Finding the pressure that gives CO2 (Pnma) a chosen volume per atom

The question is which pressure gives CO2 (Pnma) a volume per atom of 14.211 Å³, with a tolerance of 0.100 Å³. Runs with HSE06+D3 in VASP settle it. The calculations cover only the settings 0, 0.5, 1, 1.5 and 2 GPa.

A first calculation at 0 GPa returns 15.310 Å³. So far the value is too high. Given that pressure lowers the volume per atom, the search turns to 1 GPa, where the calculation yields 13.817 Å³. Since the target falls between the values at 0 GPa and 1 GPa, the next run goes to 0.5 GPa, which lies between them. We obtain 14.430 Å³. The settings 0.5 GPa and 1 GPa are neighbours, and the target 14.211 Å³ lies between their results, yet neither result falls within the tolerance. The closer of the two is 0.5 GPa, with 14.430 Å³. A straight line between the two results reaches the target at about 0.68 GPa.